Using LDA in VASP 6.6.1, we calculate the effective electron mass of 8 crystals of two elements one by one until we find an effective electron mass of 0.317 mₑ within 0.010 mₑ. From earlier calculations we have the following values of minimum direct gap for the candidates.

| candidate | minimum direct gap (eV) |
|---|---|
| BN (zinc blende) | 8.812 |
| Al2Se3 (R-3c) | 1.453 |
| BAs (zinc blende) | 3.274 |
| ZnTe (zinc blende) | 1.294 |
| BSb (zinc blende) | 2.843 |
| SnO2 (P6_3/mmc) | 1.756 |
| HfO2 (fluorite) | 3.727 |
| BP (zinc blende) | 3.423 |

Among crystals of two elements, a larger minimum direct gap has so far mostly gone with a larger effective electron mass. This guides the choice of the next candidate.

We start with SnO2 and obtain 0.269 mₑ.

With the value too low, the next choice is BAs, which has a larger minimum direct gap of 3.274 eV and gives 0.293 mₑ.

The result is below target, so BP, with a larger minimum direct gap of 3.423 eV, is next. It gives 0.310 mₑ.

The search ends here, since this is the crystal we wanted.